Target: a maximum zone-centre phonon frequency without LO shift of 177 cm⁻¹ for PdTe2 (CdI2 type), within 1 cm⁻¹. Calculations with PBE in GPAW 26.7.0 search over biaxial strain in the (0001) plane. The search is limited to runs at -2, -1, 0 and +1 %.

Run one: 0 %, with 174 cm⁻¹. Too low so far. With a single run the direction is unknown, so -2 % is tried next: 180 cm⁻¹. A straight line through the last two runs reaches the target at about -1.0 %. The nearest available setting, -1 %, gives 177 cm⁻¹. The result lies within tolerance, and the search is complete after three runs.